### The shear modulus across crystals that contain tin and the crystal closest to a target

We search 10 crystals that contain tin for a shear modulus of 78.1 GPa, within 4.0 GPa, calculating one candidate after another with SevenNet-l3i5 in SevenNet.

Earlier calculations give the mean nearest-neighbour distance of each candidate. The table below lists them.

| candidate | structure | mean nearest-neighbour distance (Å) |
|---|---|---|
| ZrSi2SnO8 | Immm | 1.8585 |
| SiSn3C4 | P-43m | 2.0331 |
| ThNiSn | half-Heusler | 2.8451 |
| Si4SnC5 | R3m | 1.9127 |
| BaTiSnPbO6 | Aem2 | 2.0656 |
| SiGeSnN4 | Pm | 1.8464 |
| CaSnPb2 | P4/mmm | 3.4697 |
| SiGeSnN4 | I2_12_12_1 | 1.8170 |
| NiPtSn2 | Pnnm | 2.6558 |
| Ga2Pt3Sn2 | Cm | 2.6272 |

We can use what is known for crystals that contain tin. In earlier results, those with a larger mean nearest-neighbour distance mostly had a lower shear modulus, so that is how we pick.

1. First up is Si4SnC5, which gives 111.3 GPa.
2. Above the target, so a larger mean nearest-neighbour distance is next: Ga2Pt3Sn2 with 2.6272 Å. Result: 20.9 GPa.
3. Fit a straight line to the last two results and the target falls at a mean nearest-neighbour distance of roughly 2.1751 Å. We take BaTiSnPbO6, with 2.0656 Å, and get 31.8 GPa.
4. Since that is too low, we choose SiSn3C4, with a smaller mean nearest-neighbour distance of 2.0331 Å, and obtain 78.5 GPa.

The search stops with this crystal, since it is the one we were looking for.